The task is to pick out, from 10 films that contain arsenic, one that has a work function of 4.593 eV within 0.040 eV. We calculate the work function for a single candidate at a time with PBE, run in Quantum ESPRESSO.

Earlier calculations have already provided the mean nearest-neighbour distance for every candidate, as shown in the table below.

```
candidate       crystal structure                     film  mean nearest-neighbour distance (Å)
Nb2AsP(010)                    Pc                    9.6 Å                               2.5186
B3AsN2(100)                  C2/m                   10.8 Å                               1.5954
LaPd2As2(100)              I4/mmm                    6.5 Å                               2.6501
CoNiAs2(11-20)              P-3m1                    3.6 Å                               2.3242
WAs(10-10)               wurtzite                    7.9 Å                               2.5238
TiAs(11-20)              P6_3/mmc                    5.5 Å                               2.4680
NiAs(11-20)             NiAs type                    3.6 Å                               2.3358
Cu4SbAs(001)                    –  12 Å, As at the surface                               2.5638
CoAs(001)                    Pnma                    8.8 Å                               2.3244
LaRh2As2(100)              P4/nmm                    6.5 Å                               2.5892
```

We can let earlier results guide the search. Among films that contain arsenic, those with a larger mean nearest-neighbour distance have mostly shown a smaller work function.

The first candidate is WAs(10-10), and the calculation gives a work function of 4.403 eV. Since the result is too low, the next candidate should have a smaller mean nearest-neighbour distance. NiAs(11-20), at 2.3358 Å, gives 4.611 eV. So this is the crystal we were looking for, with a result close enough to 4.593 eV. The search took two runs.